The objective is an in-plane stress of 1.463 GPa for AlGa3P4 (P-43m), to within 0.400 GPa, by adjusting the biaxial strain in the (001) plane. Each run is an r2SCAN calculation in GPAW. Only the following settings can be evaluated: -2.4, -1.2, +1.2 and +2.4 %.

The first run, at -2.4 %, gives -3.797 GPa. The value so far is too low. Since more stretching needs more tensile stress, the next run uses -1.2 %, which gives -1.823 GPa.

A straight line through the last two runs reaches the target at about +0.8 %. The nearest available setting is +1.2 %, which gives 1.697 GPa. This is within the tolerance of the target, and the search ends.